This report tracks a search among 12 crystals of space group P-6m2 that contain bromine for a Young's modulus of 35.86 GPa within 1.00 GPa, using PET-MAD-S 1.6 in UPET, one candidate per run.

Known mean nearest-neighbour distance of the candidates, from earlier calculations:

| candidate | mean nearest-neighbour distance (Å) |
|---|---|
| Cs3HBr2 | 3.486 |
| Cs3Br2Cl | 3.580 |
| KZrPBr2 | 2.747 |
| Cs3IBr2 | 3.706 |
| Cs3BrCl2 | 3.524 |
| Rb3BrCl2 | 3.334 |
| KSn2AsBr2 | 3.084 |
| KHfPBr2 | 2.727 |
| KTiPBr2 | 2.645 |
| Rb4PBr | 3.383 |
| Tl3Br2Cl | 3.290 |
| KSnPBr2 | 2.778 |

Earlier results show that for crystals of space group P-6m2 that contain bromine the mean nearest-neighbour distance and the Young's modulus mostly move in opposite directions: a larger mean nearest-neighbour distance, a lower Young's modulus. The choice follows this rule.

The first calculation, for Cs3HBr2, gives 11.05 GPa. This is too low, so next is a crystal with a smaller mean nearest-neighbour distance: KTiPBr2, with 2.645 Å. It gives 34.99 GPa. This crystal fits the target within tolerance, so the search stops here.